# Finding the pressure that gives Ga2In3As3P2 (R3m) a chosen density

We ask at which pressure the density of Ga2In3As3P2 (R3m) reaches 5.366 g/cm³, within 0.010 g/cm³, and answer with PBEsol calculations in VASP 6.6.1. Runs are available at 0, 1, 2 and 3 GPa and at no other setting, so the answer must be one of these.

We start with 1 GPa and obtain 5.224 g/cm³. The value so far is too low. Since pressure raises the density, we move to 2 GPa, which gives 5.299 g/cm³.

If we draw a straight line through the last two results, it hits the target near 2.9 GPa. At 3 GPa, the nearest setting, we obtain 5.370 g/cm³. The result matches 5.366 g/cm³ within the tolerance, which ends the search.